Finding a target volume per atom among crystals of three elements

The task is to find, among 10 crystals of three elements, one with a volume per atom of 10.6 Å³, within 0.8 Å³. Candidates are calculated one by one with rVV10 in the unnamed code.

The mean atomic mass is known for all of them. It is listed below.

```
candidate  structure  mean atomic mass (u)
GeSiC2         P-6m2                  31.2
SbAsTe3         C2/m                 115.9
GeSnTe2       Pmc2_1                 111.6
NbSn2S6        P-3m1                  58.1
H3C3S         P2_1/c                  10.2
GeSnS2        Pmn2_1                  63.9
SnPbO2         I-4m2                  89.5
TeH6C8          P2_1                  15.3
WMoTe4          Cmm2                 131.7
B2AsN           Imm2                  27.6
```

Earlier data on crystals of three elements help here. Those with a higher mean atomic mass tend to have a larger volume per atom. So the mean atomic mass points to the next candidate.

The first candidate is GeSnS2. Its volume per atom comes out at 24.1 Å³. Since the result is too high, the next candidate has a lower mean atomic mass. This is H3C3S, with 10.2 u. Its result: 10.1 Å³. The tolerance is met, so this is the crystal we wanted.